Which share of In replaced by Al gives InP (zinc blende) a density of 4.3 g/cm³? A deviation of up to 0.1 g/cm³ is accepted. The density is calculated with PBEsol in VASP. The choice of setting is limited to 0, 25, 50, 75 and 100 %.

A first calculation at 0 % gives 4.8 g/cm³.
The value from the first run is too high. That run used an extreme setting, so every remaining setting lies on one side. We try 50 % next and get 3.7 g/cm³.
By a linear estimate, the target lies at about 23 %. The closest available setting is 25 %, and it gives 4.3 g/cm³.
This meets the target, 4.3 g/cm³, within the tolerance. The search took three runs.